I need the biaxial strain in the (001) plane at which TiO2 (I4_1/amd) has a band gap of 4.227 eV, with a tolerance of 0.020 eV. To find it I ran PBE0 calculations in VASP 6.6.1 at several settings. The geometries come from an earlier relaxation with PBE. Runs are available only at -1.2, 0, +1.2 and +2.4 %.

Starting point: 0 %, with a result of 4.336 eV. Too high. A single run gives no direction, so I added a run at -1.2 % and got 4.470 eV. From the last two runs, a linear estimate points to about +1.0 %, so I chose +1.2 % as the nearest available setting. It gives 4.221 eV. That is within tolerance, so I stopped there.

I list the runs here in the sequence in which I carried them out.

\begin{tabular}{lr}
\hline
strain (\%) & band gap (eV) \\
\hline
0 & 4.336 \\
-1.2 & 4.470 \\
1.2 & 4.221 \\
\hline
\end{tabular}